Minimum direct gap of MgGeO3 (R-3) as a function of pressure

We sought the pressure at which the minimum direct gap of MgGeO3 (R-3) reaches 6.88 eV within 0.02 eV, using GLLB-SC calculations in GPAW. All structures used here were relaxed beforehand with PBEsol. Calculations are available only at the following settings: 0, 1.5, 3 and 6 GPa.

We began at 3 GPa, which yields 6.96 eV. This lies above the target. A second run at 1.5 GPa, needed to determine the direction of change, yields 6.88 eV. The result is within the tolerance, so no further runs were required.